**Setting the in-plane stress of In2S3 (R-3m) by varying the biaxial strain in the (0001) plane**

For In2S3 (R-3m), the biaxial strain in the (0001) plane giving an in-plane stress of 1.651 GPa (within 0.200 GPa) is determined by a series of PBE+D3(BJ) runs in VASP. No settings other than -1.5, -0.75, +0.75 and +1.5 % were considered in the runs.

The first calculation, at +0.75 %, results in 1.034 GPa. It is known that more stretching needs more tensile stress. As the current value is too low, +1.5 % is run next and gives 2.017 GPa. No available setting gives a value within the tolerance. The target of 1.651 GPa lies between the results for +0.75 % and +1.5 %, which are neighbours. Of these, +1.5 % is closer, at 2.017 GPa, and a linear estimate places the target at about +1.22 %.